Using CP2K with PBE, we search for the biaxial strain in its plane at which the maximum zone-centre phonon frequency without LO shift of In2SeS (single layer) comes to 244.43 cm⁻¹ within 1.00 cm⁻¹. The calculations are limited to a fixed set of settings, namely -1.2, 0, +1.2 and +2.4 %.

At 0 %, the starting point, the result is 262.57 cm⁻¹.

The value is above the target. One run alone cannot tell us the direction, so we try +1.2 % next and obtain 253.93 cm⁻¹.

From a linear estimate based on the last two runs, the target lies at about +2.5 %. Running at +2.4 %, the nearest available setting, yields 244.91 cm⁻¹.

This meets the tolerance, and the search ends here, having taken three runs in total.

Here are all of the runs from this part, in the order in which they were made.

```
strain (%)  max. phonon at Γ, no LO shift (cm⁻¹)
0                                         262.57
1.2                                       253.93
2.4                                       244.91
```